Pressure as a means to set the mean nearest-neighbour distance of Mg3Zn2O5 (R-3m)

PET-MAD-S 1.6 calculations with UPET locate the pressure giving Mg3Zn2O5 (R-3m) a mean nearest-neighbour distance of 2.093 Å (tolerance 0.002 Å). The accessible settings are restricted to 0, 2, 4 and 8 GPa.

We begin at 2 GPa and obtain 2.100 Å. The result so far is too high. Given that pressure usually brings the atoms closer together, 8 GPa is run next and yields 2.078 Å. Linear estimation puts the target at about 3.9 GPa. The nearest setting available is 4 GPa, giving 2.092 Å. The result lies within tolerance, so the search stops after three runs.